# Finding a suitable longitudinal speed of sound among crystals of space group P-1

Using PET-OMat-S in UPET, we calculate the longitudinal speed of sound of 11 crystals of space group P-1 one at a time until one reaches 7.760 km/s, within 0.200 km/s.

The known mean atomic mass of each candidate is shown below.

| candidate | mean atomic mass (u) |
|---|---|
| Si4GeSn | 51 |
| Sc6Al3GaIn2N12 | 34 |
| Y4Ti2MnCuO12 | 38 |
| Ta2NiO6 | 57 |
| TiTa8NbMo2 | 148 |
| Ta2NbVSe8 | 95 |
| Sc2AlGaN4 | 30 |
| Hf2TiVO8 | 49 |
| LiMn2CuO4 | 31 |
| ZrHfTi2Si4 | 60 |
| WMoO6 | 47 |

The choice of candidates is guided by earlier results for crystals of space group P-1, in which a higher mean atomic mass usually came with a lower longitudinal speed of sound. Starting with ZrHfTi2Si4, we obtain a longitudinal speed of sound of 6.614 km/s. That falls short of the target, which points to a lower mean atomic mass. The next candidate is Y4Ti2MnCuO12 (38 u), and it yields 6.691 km/s. Being below the target, this result leads us to Sc2AlGaN4, which has a lower mean atomic mass of 30 u. The calculation returns 8.781 km/s. Fitting a straight line to the last two results places the target at a mean atomic mass of about 34 u. Among those left, Sc6Al3GaIn2N12 with 34 u comes closest, and the calculation returns 8.244 km/s. The search can be summarised briefly. Its guiding rule and the values found so far indicate a mean atomic mass between 34 u and 38 u for the wanted crystal. No candidate left to try has a value in that window, and so the search concludes without a result. Across the four runs, the value nearest the mark was 8.244 km/s, obtained for Sc6Al3GaIn2N12.